Searching among crystals of space group R-3m for a particular mean nearest-neighbour distance

My aim was a crystal with a mean nearest-neighbour distance of 2.19 Å, within 0.02 Å, chosen from 10 crystals of space group R-3m. I calculated each candidate's mean nearest-neighbour distance in turn with PET-OMAD-S in UPET. Here is the mean atomic mass of each candidate, known in advance:

| candidate | mean atomic mass (u) |
|---|---|
| MgZrN2 | 35.89 |
| SrCd4S5 | 69.76 |
| B | 10.81 |
| Ti4MoN5 | 35.75 |
| GaAlAs2 | 61.64 |
| Zn5Ga3 | 67.01 |
| HfSnO4 | 60.20 |
| Ta3Al4C6 | 55.60 |
| HfTi3N4 | 47.26 |
| LiInO2 | 38.44 |

For crystals of space group R-3m, earlier results show a clear tendency: a higher mean atomic mass mostly comes with a larger mean nearest-neighbour distance. I let this guide the choice.

1. The search opens with HfTi3N4, whose mean nearest-neighbour distance turns out to be 2.13 Å.
2. The value is too low, so the next candidate has a higher mean atomic mass: HfSnO4, at 60.20 u, giving 2.18 Å.

This crystal fits the target of 2.19 Å, and I stopped there after two runs.